This search varies the share of In replaced by V for In2O3 (R-3c). The target extinction coefficient at 589 nm is 0.633, within 0.030. Each run is a calculation with r2SCAN in VASP. Runs are possible only at 0, 25, 50, 75 and 100 %.

The first run, at 50 %, gives 0.060.

This is too low. The direction is not yet known, so a second run is made at 25 %. It gives 0.057.

This moved away from the target. Going the other way, to 75 %, gives 0.077.

The step helped, but more is needed. At 100 %, the run gives 0.623.

This matches 0.633 within the tolerance. The search stops after four runs.